## Finding the pressure that gives BaSe (rock salt) its desired band gap

Calculations with LDA (VWN), performed in FLEUR MaX-R8.1, are used to locate the pressure at which BaSe (rock salt) has a band gap of 1.687 eV, within 0.010 eV. The crystal structures used here had previously been relaxed with PBEsol. Calculations are available only at the following settings: 0, 2, 4 and 8 GPa.

The search begins at 8 GPa, where the result is 1.507 eV. With the extreme setting of the first run giving too low a result, every remaining candidate lay on a single side of it. Of these, 2 GPa was tried next, and the calculation returned 1.722 eV.

With the target enclosed by the runs at 2 GPa and 8 GPa, the search continues at 4 GPa and obtains 1.647 eV. The search ended without a match. The target of 1.687 eV falls between the results for the adjacent settings 2 GPa and 4 GPa, but both miss it by more than the tolerance allows. The nearest result came from 2 GPa, with 1.722 eV. Interpolating linearly between the two suggests the target would be reached at about 2.9 GPa.